### Target uniaxial stress of ZrHfN (Cmmm): scan in strain along [010] under uniaxial stress

Target: uniaxial stress of ZrHfN (Cmmm) equal to -3.79 GPa (tolerance 0.50 GPa). Varied: strain along [010] under uniaxial stress. Method: PET-OMat-S, UPET 0.3.1. The data set contains runs at -2, -1, +1 and +2 % and at no other settings.

The first run, at +2 %, gives 4.40 GPa. Value so far: too high. Physically, more stretching needs more tensile stress. The search therefore moves to -1 %, with the result -2.40 GPa.

Fitting a straight line to the last two results puts the target near -1.6 %. The run at -2 %, the closest available setting, gives -4.98 GPa. No setting reaches the target. -2 % and -1 % are neighbouring settings whose results bracket -3.79 GPa, but neither lies within the tolerance. The closest is -2 %, with -4.98 GPa. Linear interpolation between the two results reaches -3.79 GPa at about -1.5 %.